The aim is to find the biaxial strain in the (100) plane at which the volume per atom of Ti2Mo2CN (Imm2) reaches 12.8 Å³, to within 0.1 Å³. Calculations with optB88-vdW in CP2K are used for this. No settings other than -4.5, -3, -1.5 and 0 % are available for calculation.

First run: 12.6 Å³ at -1.5 %.

0 % is chosen next because the value is too low and stretching a crystal usually gives it more volume. It gives 12.8 Å³. That is close enough to 12.8 Å³, and the search finishes here.